Which of 12 crystals that contain titanium has a formation energy of -0.908 eV/atom, within 0.100 eV/atom? I calculate the formation energy with MACE-MPA-0 in MACE, one candidate at a time. Here is the mean nearest-neighbour distance of each candidate, as known from previous calculations.

```
candidate,structure,mean nearest-neighbour distance (Å)
HfTiN2,C2/m,2.1617
Eu2TiSnO6,P4/mmm,2.1420
TiCo4Mo,R-3m,2.4571
TiAlNi6,P4/mmm,2.5251
Ti3ZnCdO8,R3m,1.9824
Ti2CoNiSi2,P2_1/m,2.3981
TiW4,C2/m,2.7345
ZrTi2GeO8,I-4m2,1.8500
TiSi2SnO8,Pm,1.8596
NaTiTa2O6,Fm-3m,2.1586
BaTiO3,I4/m,1.9967
Ti5C2N3,R-3m,2.1221
```

In earlier results for crystals that contain titanium, the mean nearest-neighbour distance and the formation energy mostly rise together: a larger mean nearest-neighbour distance usually means a higher formation energy. I let this guide the search.

For TiW4, the first candidate, I get a formation energy of -0.082 eV/atom.

Too high. The next candidate should have a smaller mean nearest-neighbour distance, so I pick TiAlNi6 (2.5251 Å), which gives -0.470 eV/atom.

Since the value is too high, I move to TiCo4Mo, whose mean nearest-neighbour distance is smaller at 2.4571 Å. The result is -0.129 eV/atom.

This does not follow the rule of thumb: the result for TiCo4Mo is further from the target. So mean nearest-neighbour distance is not everything, and the search goes on. I need a lower value, so I go to a crystal with a smaller mean nearest-neighbour distance. For HfTiN2, with 2.1617 Å, I get -1.785 eV/atom.

The last two results, joined by a straight line, point to a mean nearest-neighbour distance of about 2.3181 Å. I pick Ti2CoNiSi2, the nearest remaining candidate with 2.3981 Å, which gives -0.849 eV/atom.

This is the crystal I was looking for, so the search ends after five runs.